Setting the lattice parameter a of Ni (fcc) through the share of Ni replaced by Pd

Take Ni (fcc). We change its share of Ni replaced by Pd until the lattice parameter a is 3.498 Å, within 0.020 Å. The calculations are PET-OMat-S, done in UPET. The catch is that runs exist for 0, 25, 75 and 100 % and for nothing in between.

First try: 75 %. That gives 3.851 Å.
We are above the target. To learn which way to move, we run at 100 %. The result is 3.943 Å.
Wrong direction. The next run is at 25 %, on the other side. The result is 3.634 Å.
The trend is right. We just need more of it, so we run at 0 %. That gives 3.505 Å.
This is close enough to 3.498 Å. We are done, after four runs.